### How the biaxial strain in the (001) plane changes the density of CdF2 (fluorite)

The target is a density of 6.71 g/cm³ for CdF2 (fluorite). A deviation of up to 0.01 g/cm³ is acceptable. We change the biaxial strain in the (001) plane and calculate with LDA in VASP. Only the following settings can be chosen for a run: -1.6, -0.8, 0, +0.8 and +1.6 %.

Our starting point is 0 %. There the calculation gives 6.65 g/cm³. The current value is too low. Here the physics helps, since stretching a crystal usually lowers its density. The next setting is therefore -0.8 %. It gives 6.71 g/cm³. This result is within the tolerance. No more runs are needed.